The aim is the biaxial strain in the (0001) plane that brings the strain normal to the plane of Si7C3 (R3m) to 0.9 %, within 0.1 %. Calculations with PBE in VASP 6.6.1 answer this. Computations were restricted to -1.5, -0.75, +0.75 and +1.5 %.

Starting at +1.5 %, the result is −0.9 %. As a crystal that is stretched in a plane usually gets thinner across it and the result so far is too low, the search moves to +0.75 %, giving −0.4 %. A linear estimate from the last two runs puts the target at about −1.20 %. The nearest setting available is −1.5 %, which gives 0.9 %. This lies within tolerance, so the search stops after three runs.